At which share of Se replaced by S does the lattice parameter a of Ga3TeSe2 (single layer) come to 3.841 Å, within 0.006 Å? Calculations with MACE-MPA-0 in MACE answer this. Only the settings 0, 25, 50, 75 and 100 % can be used for the calculations.

At 100 %, the first calculation gives 3.805 Å.

The starting setting sat at the edge of what is available, and the value it produced is too low. That leaves only settings on one side. Running 50 % next gives 3.871 Å.

The straight line through the last two points crosses the target at about 73 %. Running at 75 %, the closest available setting, gives 3.841 Å.

At 75 %, the result is 3.841 Å, which meets the target. The search took three runs.

The table below lists every run described above, in the order in which they were carried out.

| share replaced (%) | a (Å) |
|---|---|
| 100 | 3.805 |
| 50 | 3.871 |
| 75 | 3.841 |